Which of 9 crystals that contain beryllium has a band gap of 4.41 eV, within 0.40 eV? The band gap is calculated with GLLB-SC in GPAW, one candidate at a time. The crystal structures come from an earlier relaxation with PBEsol. The candidates and their known mean atomic mass are as follows:

```
candidate	mean atomic mass (u)
BeCd2HgTe4 (Pmm2)	118
Zn2BeHgTe4 (P-4m2)	106
BeSO4 (I-4)	18
BeF2 (P3_121)	16
BeHgS2 (P-4m2)	68
BeCd3Se2S2 (P3m1)	71
Zn4Be2Se3S3 (Cm)	51
Be3CdF8 (C2/m)	24
BeCd2HgS4 (Pmm2)	70
```

For crystals that contain beryllium, earlier results link a higher mean atomic mass to lower values of band gap in most cases, which guides the choice of candidate.

First comes BeHgS2, which gives 2.25 eV. Too low. Moving to a lower mean atomic mass, the next candidate is Zn4Be2Se3S3 (51 u), which yields 3.65 eV. The value is too low, so BeSO4 is tried next for its lower mean atomic mass of 18 u. It gives 11.34 eV. This is above the target. A candidate with a higher mean atomic mass should help, and Be3CdF8 has one, at 24 u. Its result is 9.33 eV. No untried candidate has a mean atomic mass between 24 u and 51 u, the range indicated by the results and the search rule. The search therefore ends without a hit. Of the crystals tried, Zn4Be2Se3S3 came closest, at 3.65 eV.